We seek the strain along [0001] under uniaxial stress at which the uniaxial stress of Fe2SbTe (P-6m2) reaches -1.646 GPa within 0.300 GPa, using calculations with PBEsol in VASP 6.6.1. The accessible settings are limited to -1.6, -0.8, +0.8 and +1.6 %.

Starting at +1.6 %, the result is 2.907 GPa. +0.8 % is chosen next because the value is too high and more stretching needs more tensile stress. It gives 1.511 GPa. A straight line through the last two runs reaches the target at about -1.01 %. The nearest available setting, -0.8 %, gives -1.626 GPa. This is within tolerance: -0.8 % gives -1.626 GPa, found in three runs.

Below, each run is listed in the order in which it was carried out.

```
strain (%)  uniaxial stress (GPa)
1.6                         2.907
0.8                         1.511
-0.8                       -1.626
```